On the strain along [0001] under uniaxial stress needed for a given transverse strain in LuAuGe (P6_3mc)

At which strain along [0001] under uniaxial stress does the transverse strain of LuAuGe (P6_3mc) reach −0.12 %, within 0.03 %? Calculations with MACE-MPA-0 in MACE answer this. Runs could be performed at -1, -0.5, +0.5 and +1 % and at no other settings.

Starting at +1 %, the value obtained is −0.26 %. The value so far was too low. Since a crystal that is stretched in one direction usually shrinks across it, the next run moved to +0.5 %, which gave −0.12 %. The result falls within the tolerance, which concluded the search.